This search went through 8 crystals of four elements to find one with an elastic constant C11 of 282.2 GPa, within 9.0 GPa, with the elastic constant C11 obtained for each candidate in turn from PBEsol calculations in VASP. We started from the mean nearest-neighbour distance of the candidates, which earlier calculations had already provided, as given below.

```
candidate,structure,mean nearest-neighbour distance (Å)
LuScAl2O6,P-3m1,1.918
HfTiAsC,P4/mmm,2.386
Ga2BSbAs2,I-4m2,2.347
Ca2ZrSnO6,P4/mmm,2.191
ZrTa3Al2C2,P3m1,2.352
CdHgTeS,P4/mmm,2.861
Sr2ZrPdO6,Fm-3m,2.143
HfTi2CN2,P3m1,2.152
```

The choice of the next candidate followed earlier results for crystals of four elements, in which a larger mean nearest-neighbour distance was mostly accompanied by a lower elastic constant C11. The calculation for the first candidate, LuScAl2O6, gave 304.1 GPa. With the result too high, we chose Sr2ZrPdO6, whose mean nearest-neighbour distance of 2.143 Å was larger. Its calculation gave 360.4 GPa. With Sr2ZrPdO6, the result moved away from the target although the rule of thumb suggested otherwise, so the mean nearest-neighbour distance was not the only factor at work. The search continued. Since the value was too high, the next candidate had a larger mean nearest-neighbour distance. This was Ga2BSbAs2, with a mean nearest-neighbour distance of 2.347 Å, and it gave 130.7 GPa. A straight line through the last two results put the target at a mean nearest-neighbour distance of about 2.212 Å. Of the candidates left, Ca2ZrSnO6 came nearest, at 2.191 Å, and it gave 276.5 GPa. That result matched 282.2 GPa within the tolerance, so the search stopped after four runs.